For WMoSe2S2 (P-6m2), which strain along [1-100] under uniaxial stress gives a band gap of 0.534 eV, within 0.008 eV? We answer this with calculations in VASP, using rev-vdW-DF2. The choice of settings is limited to -0.5, 0, +0.5 and +1 %, and no further values can be calculated.

The search starts at −0.5 %. The result there is 0.634 eV. With the first setting already at the limit of the range and its result too high, every remaining candidate lies on one side. Next in line is 0 %, with a result of 0.593 eV. Drawing a straight line through the last two results, we expect the target at about +0.72 %. The nearest setting we can use is +0.5 %. It gives 0.554 eV. That was a move in the right direction, though not a large enough one. Going further, to +1 %, gives 0.516 eV. The target of 0.534 eV lies between the results for +0.5 % and +1 %, which are neighbouring settings, yet neither result falls within the tolerance. The closer of the two is +1 %, with 0.516 eV. A straight line between the two results reaches the target at about +0.76 %.

All of the runs set out above are collected in the following table, in the order in which they were made.

```
strain (%)  band gap (eV)
−0.5                0.634
0                   0.593
0.5                 0.554
1                   0.516
```